This search asks at which strain along [001] under uniaxial stress the volume per atom of ZrGeO4 (I4_1/a) reaches 10.89 Å³, within 0.01 Å³. SevenNet-l3i5 calculations in SevenNet answer it. Runs exist only at the following settings: 0, +0.75, +1.5 and +2.25 %.

A first run at 0 % returns 10.85 Å³. Because the value is too low and stretching a crystal usually gives it more volume, the search chooses +1.5 % next. That run returns 10.93 Å³. A straight line through the two latest runs hits the target at roughly +0.75 %. At +0.75 %, the nearest available setting, the result is 10.89 Å³. With this result inside the tolerance, the search is complete.